The question addressed here is what strain along [0001] under uniaxial stress gives Lu (hcp) a basal-plane phonon-limited resistivity at 300 K of 55.63 μΩ cm, to within 0.40 μΩ cm. Each step is a calculation with PBEsol, carried out in the unnamed plane-wave code. The available settings are limited to -2, -1, 0, +1 and +2 %.

The search begins at 0 %, which yields 53.45 μΩ cm. This is too low, and a single run does not show which direction to take, so a second run is made at +1 %. It gives 55.87 μΩ cm.

The value is accepted, being within the tolerance, and the search ends. For exactly 55.63 μΩ cm, interpolation between runs gives a setting of about +0.90 %.